Screening of crystals of four elements by effective hole mass

The aim was to find which of 10 crystals of four elements had an effective hole mass of 0.42 mₑ, within 0.04 mₑ. The effective hole mass was calculated with optB86b-vdW in VASP for one candidate at a time. The crystal structures had been relaxed beforehand with PBE+D3(BJ).

Previously calculated values of the band gap for the candidates were as follows.

```
candidate,band gap (eV)
WMo3Se2S6 (Pm),0.739
YBiSe2S (R3m),1.179
Ga3InSe2S2 (P3m1),0.911
BiSbTe2S (R3m),0.497
Ga3InSe3S (P3m1),0.682
ZrHf3Se2S6 (Pm),0.555
Nb2BiSbCl16 (C2),1.516
WMo2Se3S3 (Cm),0.750
WMoSeS3 (Pm),0.774
NaNbSb2O6 (P4mm),0.648
```

Earlier results for crystals of four elements showed that those with a larger band gap mostly had a larger effective hole mass, and this guided the choice of candidates.

1. Starting with BiSbTe2S, the calculation gave 0.16 mₑ.
2. As the value fell short of the target, the next candidate was NaNbSb2O6, whose band gap was larger at 0.648 eV. The result was 1.13 mₑ.
3. By a linear estimate from the two latest results, the target corresponds to a band gap of about 0.537 eV. The closest remaining candidate, ZrHf3Se2S6 at 0.555 eV, yielded 0.40 mₑ.

This result identified the crystal that had been sought, after three runs.